Among 9 crystals that contain thallium, which one has a volume per atom of 22.593 Å³, within 0.600 Å³? To answer this, we calculate the volume per atom with r2SCAN in GPAW, one candidate after another.

Below, the candidates appear with their known mean atomic mass.

| candidate | mean atomic mass (u) |
|---|---|
| Tl3BiCl6 (Fm-3m) | 103 |
| GaTl3S4 (I422) | 101 |
| TlCu7O4 (P2/m) | 59 |
| NaGa2TlTe4 (I422) | 110 |
| Tl3AsSeS2 (Cm) | 119 |
| LiMg2Tl (Heusler) | 65 |
| NaTlO2 (R-3m) | 65 |
| TlSnF3 (cubic perovskite) | 76 |
| TlMo6Se8 (R-3) | 94 |

Earlier results for crystals that contain thallium show a pattern. Those with a higher mean atomic mass mostly have a larger volume per atom. This guides the choice of candidates.

First, LiMg2Tl is calculated. Its volume per atom is 20.537 Å³. This is too low. The next candidate should have a higher mean atomic mass. We take TlSnF3, with a mean atomic mass of 76 u. It gives 20.149 Å³. The rule of thumb fails for TlSnF3. Its result lies further from the target. So the mean atomic mass is only a partial guide, and the search continues. With the value too low, a higher mean atomic mass is sought, and TlMo6Se8 (94 u) is selected. It returns 22.208 Å³. This crystal meets the requirement, and the search ends.